Which pressure gives GaIn4Sb5 (R3m) a volume per atom of 34.03 Å³? We accept results within 0.20 Å³. The calculations use VASP with PBE. We can only run the calculation at 0, 1.5, 3 and 6 GPa. No other settings are available.

We begin with 0 GPa and obtain 35.23 Å³.

With the value too high, and knowing that pressure lowers the volume per atom, we choose 1.5 GPa. This run gives 33.97 Å³. This is close enough to 34.03 Å³. The search ends after two runs.